The target is an effective electron mass of 0.335 mₑ, within 0.020 mₑ, and the candidates are 12 crystals that contain hydrogen. Calculations with LDA in SIESTA 5.4.2 are run for one of them at a time. From earlier calculations we already know the band gap of every candidate. They are collected here.

| candidate | structure | band gap (eV) |
|---|---|---|
| RbH | rock salt | 2.423 |
| Na4H3I | Pm-3m | 2.762 |
| LiHO | P4/nmm | 4.182 |
| KMgHBr2 | Pmmm | 3.924 |
| KHF2 | I4/mcm | 7.256 |
| Mg3H3N | Pm-3m | 3.339 |
| Li2H2SeO | Pm | 1.977 |
| Ga3P3H2 | R3m | 1.346 |
| Na2HI | P4/mmm | 2.712 |
| NaNb2HO6 | R3 | 2.918 |
| BaLiH3 | cubic perovskite | 2.012 |
| Mg3AsH3 | Pm-3m | 1.803 |

We are guided by earlier results for crystals that contain hydrogen, in which those with a larger band gap mostly show a larger effective electron mass.

1. For Na2HI, the first candidate, the effective electron mass is 0.382 mₑ.
2. The result exceeds the target. Next comes RbH, with a smaller band gap of 2.423 eV, and it gives 0.393 mₑ.
3. With RbH, the value went the wrong way despite the rule of thumb. Evidently the band gap is not the only factor, and the search goes on. Since the value is too high, we pick a candidate with a smaller band gap. That is BaLiH3, at 2.012 eV, which yields 0.362 mₑ.
4. The straight line through the two most recent results meets the target at a band gap near 1.654 eV. So Mg3AsH3 is next, at 1.803 eV, and it gives 0.237 mₑ.
5. Too low. The next candidate, Li2H2SeO, has a larger band gap of 1.977 eV and gives 0.324 mₑ.

This is the crystal we were looking for, and the search ends here.